The band gap of 12 crystals that contain zinc is calculated one candidate at a time, with r2SCAN+rVV10 in VASP, until one reaches 1.83 eV within 0.10 eV. The crystal structures had been relaxed with r2SCAN before these calculations. The candidates and their known mean atomic mass are as follows.

```
candidate,structure,mean atomic mass (u)
Zn2CdSnO4,P3m1,53
Mg3Zn3Cd2O8,Cm,39
Cu2ZnSnS4,I-4,55
Mg2Zn2CdTe5,I-4m2,93
MgZnMo2O8,P2,34
Na6ZnGe2,C2/m,39
MgZn3O4,Cm,36
ZnSnN2,Pm,53
ZnRu2Ge,P4/mmm,85
Ca4ZnBi,P4mm,72
KZnCO3F,P-6m2,26
ZnS,zinc blende,49
```

Among crystals that contain zinc, those with a higher mean atomic mass have mostly had a smaller band gap in earlier results, and the search uses this.

First candidate: ZnSnN2. Its band gap comes out as 0.00 eV. The value lies below the target, so KZnCO3F is chosen for its lower mean atomic mass, 26 u. It yields 2.04 eV. The last two results, joined by a straight line, suggest a mean atomic mass of about 29 u. The nearest candidate still available is MgZnMo2O8 at 34 u. It gives 2.71 eV. Against the rule of thumb, MgZnMo2O8 moved the result away from the target. The mean atomic mass does not decide alone. To bring the value down, we pick a crystal with a higher mean atomic mass: Mg3Zn3Cd2O8, at 39 u. This gives 1.00 eV. Drawing a straight line through the two most recent results points to a mean atomic mass of roughly 37 u. Among the candidates left, MgZn3O4 lies closest, at 36 u, and its calculation returned 1.86 eV. This meets the target within the tolerance, so the search ends here with this crystal.